Question: at which strain along [111] under uniaxial stress does the transverse strain of MnFe2Si (Heusler) reach -0.24 %, within 0.05 %? Calculations with PET-OMat-S in UPET answer it. Settings are limited to -2, -1, +1 and +2 %.

First run at -1 %: 0.25 %. A crystal that is stretched in one direction usually shrinks across it. With the current value too high, the next setting is +1 %, which yields -0.25 %.

This meets the target of -0.24 % within tolerance, and no further runs are needed. Interpolation between the runs puts exactly -0.24 % at about +0.96 %.